We want a crystal with a lattice parameter a of 2.8258 Å, within 0.0060 Å, from a list of 10 crystals of space group R3m that contain silver. Method: EAM, program: LAMMPS, one candidate per run. We already have the mean atomic mass for all candidates, listed here:

```
candidate  mean atomic mass (u)
Cu4Ag3Pt                   96.6
NiCu2Ag                    73.4
Al2Cu2Ag                   57.8
CoNi3Ag4                   83.3
AlCu3Ag                    65.1
Cu3AgPt                    98.7
Al2CoAg                    55.2
Al3CuAg                    50.5
Al2CuAg2                   66.7
AlCu2Ag                    65.5
```

The choice is guided by earlier results for crystals of space group R3m that contain silver, where a higher mean atomic mass mostly came with a smaller lattice parameter a.

We started with Cu3AgPt. Its lattice parameter a comes out at 2.6862 Å.

That falls short. Trying a lower mean atomic mass with Al2CoAg (55.2 u) gives 2.7871 Å.

Too low, so we chose Al3CuAg, with a lower mean atomic mass of 50.5 u. It gives 2.8262 Å.

This is the crystal we were looking for, found after three runs.